The task is to find the strain along [1-100] under uniaxial stress that puts the minimum direct gap of LiNbO3 (R-3c) at 2.51 eV, with a tolerance of 0.01 eV. We calculate with optB88-vdW, using SIESTA 5.4.2. The crystal structures were relaxed beforehand with PBEsol, a different method from the one used here. The available settings are 0, +1, +2 and +3 %. There are no runs at any other setting.

The first run is at 0 % and gives 2.60 eV. Too high at an extreme setting means the search can only move one way. The next run uses +2 % and returns 2.55 eV. A linear estimate from the last two runs gives about +3.6 %. The closest available setting is +3 %, and it gives 2.51 eV. That is within the tolerance, so the search stops here.